The search covers 11 crystals of four elements and seeks a longitudinal speed of sound of 3.4 km/s, within 0.2 km/s. The longitudinal speed of sound of each candidate is calculated separately with PBEsol in Quantum ESPRESSO.

Earlier calculations give the mean nearest-neighbour distance of each candidate, listed in the following table.

```
candidate,structure,mean nearest-neighbour distance (Å)
K2TaNbO6,Fm-3m,2.1537
TiNbCN,P4/mmm,2.1676
Ga2InSbAs2,I-4m2,2.5391
CaMgC2O6,R-3,1.4777
K2MgZnF6,Fm-3m,2.1616
Al3NiRhRu,P4mm,2.5274
SrCaOsH6,F-43m,1.9182
Pb4TeSe2S,Pmmm,3.0137
MgSiAsP,I2_12_12_1,2.3556
ZrBN2Cl,I-4m2,1.7909
CaCu2SnSe4,I-42m,2.4909
```

Among crystals of four elements, a larger mean nearest-neighbour distance mostly goes with a smaller value of longitudinal speed of sound, according to earlier results. The search makes use of this.

The calculation for SrCaOsH6, taken first, yields 4.4 km/s.

The result lies above the target. The search therefore moves to K2MgZnF6, whose mean nearest-neighbour distance is larger at 2.1616 Å, and obtains 6.0 km/s.

With K2MgZnF6, the result moved away from the target. The mean nearest-neighbour distance is therefore not all that counts, and further candidates are needed. Because the result is too high, Ga2InSbAs2 is calculated next. Its mean nearest-neighbour distance of 2.5391 Å is larger, and it yields 4.3 km/s.

Because the result is too high, Pb4TeSe2S is calculated next. Its mean nearest-neighbour distance of 3.0137 Å is larger, and it yields 3.3 km/s.

The crystal therefore meets the requirement, and no further candidate is examined.